Tuning the minimum direct gap of SrHfSnPbO6 (Pmmm) by varying the pressure

Search over pressure for SrHfSnPbO6 (Pmmm), target minimum direct gap 3.62 eV within 0.02 eV, using PBE in the unnamed code. Only 0, 3, 6, 9 and 12 GPa are available as settings.

Start at 0 GPa, giving 3.32 eV. Value too low at the extreme setting of the first run. That leaves settings on one side only. Next: 3 GPa, giving 3.42 eV.

A straight line through the last two runs reaches the target near 9.0 GPa. The nearest available setting is 9 GPa, which gives 3.57 eV. By a linear estimate the target lies at about 11.0 GPa. Next run at 12 GPa, the nearest setting: 3.63 eV. This lies within tolerance. No further runs are needed.